**A search of crystals of space group Cmmm that contain nitrogen for a given Debye temperature**

Target: a Debye temperature of 667.05 K, within 9.00 K, among 10 crystals of space group Cmmm that contain nitrogen. Method: PET-OMat-S in UPET, one candidate per run. The volume per atom of each candidate is known from earlier calculations and is listed in the table below.

```
candidate  volume per atom (Å³)
ZrHf3N4                    11.8
V8N5                       10.1
Cd2Co2N                    13.9
ZrHfV2N4                   10.6
YAl3N4                     10.1
HfTi2CrN4                   9.9
Zr3MoN4                    11.6
YSc3InN5                   12.6
ZrCr3N4                     9.8
Hf4TiCrN6                  11.0
```

The choice of candidates is guided by a trend seen in earlier results for crystals of space group Cmmm that contain nitrogen: where the volume per atom is larger, the Debye temperature is mostly lower.

The first run is for ZrHf3N4 and gives 487.14 K.

Since the value is too low, the next crystal should have a smaller volume per atom. The choice is V8N5, at 10.1 Å³, and it yields 672.91 K.

With this the search is complete. This crystal meets the target of 667.05 K within the tolerance.